A search for a target minimum direct gap of LaLuAl2O6 (I-42m) by adjusting the biaxial strain in the (100) plane

Using PBEsol in VASP 6.6.1, we search for the biaxial strain in the (100) plane that gives LaLuAl2O6 (I-42m) a minimum direct gap of 3.852 eV, within 0.020 eV. The choice is limited to -2.4, -1.2, 0, +1.2 and +2.4 %, because runs were possible only at these settings.

A first run at 0 % results in 3.799 eV. This lies below the target. To find out which way to go, a second run is made at +1.2 %, and it gives 3.679 eV. The value moved further from the target, so -2.4 %, on the opposite side, is tried next and gives 3.886 eV. Since the results at -2.4 % and 0 % are on opposite sides of the target, -1.2 % is tried next and gives 3.842 eV. The difference from the target is within the tolerance, and the search was complete after four runs. By interpolation between the runs, exactly 3.852 eV corresponds to about -1.47 %.

All of these runs are collected in the following table in the order they were carried out.

| strain (%) | minimum direct gap (eV) |
|---|---|
| 0 | 3.799 |
| 1.2 | 3.679 |
| -2.4 | 3.886 |
| -1.2 | 3.842 |